Among 11 crystals of space group P2/m, one with a volume per atom of 12.8 Å³, within 0.6 Å³, is sought. The volume per atom is calculated for one candidate at a time at the PBEsol level with GPAW.

The table below lists the previously known mean atomic mass of each candidate.

```
candidate    mean atomic mass (u)
Sn4Te2SeS                     105
BaSrAs4O12                     40
TaNbAs4                        96
TiTa2VGe4                      94
Nb7MoN8                        54
Mg4TiSnO8                      28
Pb3SeS2                       127
Al5CoCu3                       43
TiNbAs2Cl2                     60
ZrHf2In3C6                     72
Cd2Sn4Se3S3                    86
```

For crystals of space group P2/m, it is known from earlier results that the volume per atom is mostly larger where the mean atomic mass is higher. This relation is applied when candidates are chosen.

The search begins with Sn4Te2SeS, for which a volume per atom of 27.7 Å³ is calculated.

A lower mean atomic mass is sought next because the value is too high, and Mg4TiSnO8, with a mean atomic mass of 28 u, gives 10.7 Å³.

Linear estimation based on the last two results indicates a mean atomic mass of roughly 38 u. The candidate nearest to this, BaSrAs4O12 at 40 u, results in 13.2 Å³.

The target of 12.8 Å³ is thus met by this crystal, and no further candidates were examined.